My goal was a minimum direct gap of 1.3 eV for InSe (P-6m2), within 0.1 eV, by adjusting the biaxial strain in the (0001) plane. I did the calculations in VASP 6.6.1 at the r2SCAN+rVV10 level. The crystal structures I started from were relaxed with PBE+D3(BJ). I can't choose the setting freely. The runs can be done at -3, -1.5, 0 and +1.5 % and at no other values.

I started at 0 % and got 0.7 eV.

That is too low, and from one run I couldn't tell which way to go, so I tried -3 % next. It gave 1.3 eV.

This is close enough to 1.3 eV, and the search ended with that run.